This search addresses the share of Se replaced by S at which BiSbTeSe2 (single layer) attains a band gap of 0.88 eV (tolerance 0.01 eV), using the unnamed plane-wave code at the PBEsol level. Runs could be performed at 0, 12.5, 50, 75 and 100 % only.

A value of 0.84 eV results from the initial calculation at 0 %. The value from the first run at an extreme setting was found to be too low, which left settings on one side only. 50 % was taken next and gave 0.97 eV. From a straight line through the two most recent results, the target is expected at about 15 %. At 12.5 %, the nearest available setting, 0.88 eV is obtained. The result falls within the tolerance, and the search was terminated at this point.